Setting the biaxial strain in the (001) plane so that GaAs (zinc blende) has the required maximum zone-centre phonon frequency without LO shift

Task: determine the biaxial strain in the (001) plane for which the maximum zone-centre phonon frequency without LO shift of GaAs (zinc blende) equals 218 cm⁻¹ to within 1 cm⁻¹, using GFN1-xTB calculations in tblite 0.8.0. The runs are restricted to -1.5, 0, +1.5 and +3 %, and no other settings are available.

At 0 % the result is 213 cm⁻¹. The result is too low. To find the direction a second run is needed: at +3 % it gives 203 cm⁻¹. A linear estimate from the last two runs puts the target near −1.5 %. We take the closest setting, −1.5 %, and obtain 219 cm⁻¹. That is close enough to the target, so we stop here.